Here I looked for the pressure that gives SrS (rock salt) a volume per atom of 27.1 Å³, allowing a deviation of 0.1 Å³. All runs used PET-OMat-S in UPET. Keep in mind that we can only run the calculations at 0, 1.5, 3 and 6 GPa, so the answer has to be one of those settings.

A first run at 0 GPa gives 27.9 Å³.

The current result is too high, and pressure lowers the volume per atom. Putting those two together, the next setting to try was 1.5 GPa. It gave 27.1 Å³.

This result is within the tolerance, which ends the search.